The maximum zone-centre phonon frequency without LO shift of SiO2 (C222_1) is to be brought to 1233 cm⁻¹ (tolerance 1 cm⁻¹) by varying the strain along [001] under uniaxial stress. Each run uses PBEsol in the unnamed code. Available settings for the runs: 0, +1.5, +3 and +4.5 %. No other values can be run.

Initial setting +4.5 %. Result: 1216 cm⁻¹. The starting setting was the end of the available range, and its value was too low. The search can move in one direction only. Next: +3 %, giving 1229 cm⁻¹. Still short of the target. Next run further on, at +1.5 %: 1231 cm⁻¹. From a linear estimate through the last two points, the target lies at about 0.0 %. The nearest setting available is 0 %, which gives 1234 cm⁻¹. That meets the target 1233 cm⁻¹ within tolerance. Search stopped after four runs.

Each of the runs above appears in the following table, earliest first.

| strain (%) | max. phonon at Γ, no LO shift (cm⁻¹) |
|---|---|
| 4.5 | 1216 |
| 3 | 1229 |
| 1.5 | 1231 |
| 0 | 1234 |